**The share of As replaced by N that gives AlGa2As2P (I-4m2) a chosen lattice parameter a**

This entry finds the share of As replaced by N at which the lattice parameter a of AlGa2As2P (I-4m2) reaches 3.948 Å, within 0.030 Å. Calculations with PET-OMAD-S in UPET 0.3.1 supply each value. Runs are possible at 0, 25, 50, 75 and 100 % only.

The search begins at 100 %, which yields 3.375 Å. The opening run takes the outermost setting and falls short of the target. No setting lies further out, so the next candidate is 75 %. It gives 3.539 Å. The value moved toward the target without reaching it. A run further on, at 25 %, gives 3.814 Å. The last two runs, joined by a straight line, point to about 1 %. The search takes 0 %, the nearest available, and obtains 3.955 Å. With this result inside the tolerance, the search concludes after four runs.